For SiGe (P-3m1), which biaxial strain in the (11-20) plane gives a maximum zone-centre phonon frequency without LO shift of 457 cm⁻¹ within 1 cm⁻¹? Calculations with PET-OMat-S in UPET 0.3.1 decide. Restriction: the setting is limited to 0, +0.8, +1.6 and +2.4 %.

First run, at 0 %: 471 cm⁻¹. Since the first run already sat at an end of the range and came out too high, every remaining candidate lies on one side of it. Next: +1.6 %. Result: 462 cm⁻¹. The linear estimate is about +2.49 %, and the nearest setting available is +2.4 %. It gives 457 cm⁻¹. 457 cm⁻¹ at +2.4 % is within the tolerance. Search finished after three runs.